At what biaxial strain in the (001) plane does Cs2HgGeBr6 (P4/mmm) have a mean nearest-neighbour distance of 2.931 Å, within 0.003 Å? Calculations with PBEsol in VASP 6.6.1 answer this. Of all possible settings, only -3, -2, -1 and 0 % are covered by calculations.

The search begins at −3 %, with a result of 2.895 Å. At this point the value is too low. From physics, stretching a crystal usually moves its atoms apart, so −2 % comes next, with a result of 2.913 Å. Drawing a straight line through the two latest results puts the target near −1.0 %. At −1 %, the nearest setting, the result is 2.931 Å. The search is complete after three runs, since the result lies within the tolerance.